This page tracks a search through 11 crystals that contain ruthenium for a density of states near the Fermi level of 0.45 states/eV per atom within 0.02 states/eV per atom, with each candidate calculated separately in VASP at the AM05 level. Structure relaxation was done separately with r2SCAN before the calculations shown here. We already have the mean atomic mass for all candidates, and it is listed here.

| candidate | structure | mean atomic mass (u) |
|---|---|---|
| IrRuO4 | Cmmm | 59.55 |
| AlRu2BiO6 | R3 | 53.41 |
| ZrRuSi | P-62m | 73.46 |
| Al5Ni2Ru3 | P2/m | 55.55 |
| TaNbCo2Ru2 | Imm2 | 98.98 |
| Zr2Ru3MoSi3 | Amm2 | 73.98 |
| Ru3CN2 | Amm2 | 57.21 |
| Al6CuRu2 | C2/m | 47.51 |
| Cu4Ru | R-3m | 71.05 |
| Ca2LiRuO6 | I4/m | 28.42 |
| Sr2RuSnO6 | P4/mmm | 49.10 |

For crystals that contain ruthenium, earlier results suggest that the mean atomic mass and the density of states near the Fermi level mostly rise together, so those with a higher mean atomic mass tend to have a higher density of states near the Fermi level. This guides the choice.

1. The search begins with TaNbCo2Ru2, at 1.37 states/eV per atom.
2. That is too high, so a crystal with a lower mean atomic mass is next: Al6CuRu2, whose mean atomic mass is 47.51 u. It gives 0.21 states/eV per atom.
3. Fitting a straight line through the two most recent results gives a mean atomic mass of about 58.16 u, and the nearest remaining candidate, Ru3CN2 at 57.21 u, yields 0.66 states/eV per atom.
4. From a straight line through the previous two points, the target should correspond to a mean atomic mass near 52.68 u. AlRu2BiO6, with 53.41 u, is the closest candidate left and comes out at 0.87 states/eV per atom.
5. With AlRu2BiO6 the value moved the wrong way, so factors other than the mean atomic mass must play a part. The search goes on. Because the result is too high, we choose Sr2RuSnO6 next, whose mean atomic mass of 49.10 u is lower. Its value is 0.45 states/eV per atom.

This is within the tolerance, so Sr2RuSnO6 is the answer, with a value of 0.45 states/eV per atom.